The target is a mean nearest-neighbour distance of 2.10 Å ± 0.01 Å for SrTiO3 (P4mm). The biaxial strain in the (001) plane is varied and each setting is evaluated with r2SCAN in the unnamed plane-wave code. Calculations are available only at the following settings: -0.8, 0, +0.8 and +1.6 %.

At 0 %, the initial calculation yields 2.08 Å. The result so far is too low. Given that stretching a crystal usually moves its atoms apart, +1.6 % is chosen next and yields 2.12 Å. From a straight line through the last two runs, the target lies at about +0.80 %. The run at +0.8 %, the closest available setting, gives 2.10 Å. As this is within tolerance of the target value, no further runs are needed.